This section looks for a maximum zone-centre phonon frequency without LO shift of 750.73 cm⁻¹, to within 20.00 cm⁻¹, among 10 crystals that contain cadmium. The maximum zone-centre phonon frequency without LO shift of each candidate is computed separately with vdW-DF-C09 in SIESTA. Earlier calculations give the bulk modulus for every candidate, as shown in the following table.

```
candidate	bulk modulus (GPa)
CdSb2 (Pna2_1)	43.02
HfCdMoO6 (P312)	134.71
CdAg2S2 (P-3m1)	89.60
Cd2Si (antifluorite)	66.22
CdMoSiO6 (P312)	148.80
MgCdAg2 (Heusler)	85.94
CdSe (zinc blende)	52.89
CsKCdSe2 (P-4m2)	27.37
CdPbSeS (R3m)	64.47
CdCl2 (R-3m)	26.38
```

Since earlier results for crystals that contain cadmium mostly pair a higher bulk modulus with a higher maximum zone-centre phonon frequency without LO shift, the candidates are chosen accordingly. The search begins with MgCdAg2. Its maximum zone-centre phonon frequency without LO shift is 232.46 cm⁻¹. The value is too low, so we turn to CdMoSiO6, whose bulk modulus is higher at 148.80 GPa. Its result is 784.93 cm⁻¹. From a straight line through the two latest results, the target corresponds to a bulk modulus of roughly 144.91 GPa. Among the remaining crystals, HfCdMoO6 (134.71 GPa) is closest. Its result is 742.42 cm⁻¹. With a result inside the tolerance, this is the crystal sought, found after three runs.